# Determination of the strain along [100] under uniaxial stress at which SiGeO4 (Cmmm) attains a specified mean nearest-neighbour distance

This record addresses the following question: at which strain along [100] under uniaxial stress does the mean nearest-neighbour distance of SiGeO4 (Cmmm) reach 1.829 Å, within 0.001 Å? The answer is determined by calculations with PBE in Quantum ESPRESSO. The search is restricted to the computed settings, namely 0, +0.5, +1 and +1.5 %.

Starting at 0 %, the value obtained is 1.824 Å. As stretching a crystal usually moves its atoms apart, and the value obtained so far was too low, the search continued with +1 %. The result was 1.829 Å. The search therefore ends, having required two runs in total.